## Selecting among crystals that contain aluminium by their minimum direct gaps

This search targets a minimum direct gap of 1.146 eV (within 0.200 eV) among 13 crystals that contain aluminium. I calculate candidates one by one with mBJ in VASP. The structures used here had been relaxed beforehand with PBEsol, a different method. Each candidate's mean atomic mass is known in advance, as listed in the following table.

```json
[
  {"candidate": "AlInAs2", "structure": "R3m", "mean atomic mass (u)": 72.9},
  {"candidate": "InAlSb2", "structure": "R3m", "mean atomic mass (u)": 96.3},
  {"candidate": "ScAl2BiO6", "structure": "I-42m", "mean atomic mass (u)": 40.4},
  {"candidate": "ScAlMgO4", "structure": "R3m", "mean atomic mass (u)": 22.9},
  {"candidate": "Sc2Al3GaN6", "structure": "Cm", "mean atomic mass (u)": 27.1},
  {"candidate": "AlInS3", "structure": "R-3c", "mean atomic mass (u)": 47.6},
  {"candidate": "Sc3AlGaN5", "structure": "Cm", "mean atomic mass (u)": 30.2},
  {"candidate": "YAl3O6", "structure": "R3", "mean atomic mass (u)": 26.6},
  {"candidate": "AlHO2", "structure": "Pmn2_1", "mean atomic mass (u)": 15.0},
  {"candidate": "LuTa2AlO8", "structure": "P2", "mean atomic mass (u)": 57.7},
  {"candidate": "LuScAl2O6", "structure": "Imm2", "mean atomic mass (u)": 37.0},
  {"candidate": "InAlN2", "structure": "I-42d", "mean atomic mass (u)": 42.5},
  {"candidate": "Al2GaInO6", "structure": "P-3m1", "mean atomic mass (u)": 33.5}
]
```

I guide the selection by a trend seen in earlier results for crystals that contain aluminium: a higher mean atomic mass mostly comes with a smaller minimum direct gap. I begin with ScAl2BiO6 and find a minimum direct gap of 3.600 eV. With the result above the target, I move to AlInAs2, whose mean atomic mass of 72.9 u is higher. The calculation gives 1.421 eV. Too high. A crystal with a higher mean atomic mass comes next, namely InAlSb2 at 96.3 u, which gives 1.150 eV. This crystal is the one sought, as its value is close enough to 1.146 eV to meet the tolerance.